Target: a band gap of 2.540 eV for SiC (zinc blende), within 0.030 eV. Variable: thickness of a hydrogen-capped film with (110) faces. Method: LDA in GPAW. The calculations can be done at 4.6, 6.2, 7.7 and 9.2 Å and at no other setting.

The search begins at 6.2 Å, with a result of 2.371 eV.
Too low. A single run cannot tell which way to go. The next run is at 9.2 Å: 1.951 eV.
The step went the wrong way. At 4.6 Å, on the opposite side, the value is 2.558 eV.
The tolerance is met. The search stops here.